This section reports on a search for the biaxial strain in the (110) plane at which GaInN2 (P-4m2) attains a density of 6.67 g/cm³, with a tolerance of 0.01 g/cm³. All runs use PBEsol in Quantum ESPRESSO. Runs are possible at -2, -1, 0, +1 and +2 % and at no other settings.

The initial run was made at 0 % and produced 6.62 g/cm³.

It is established that stretching a crystal usually lowers its density. Given that the value so far is too low, the next setting to examine is −1 %, and its result is 6.67 g/cm³.

This lies within the tolerance of the target, and the search is concluded after two runs.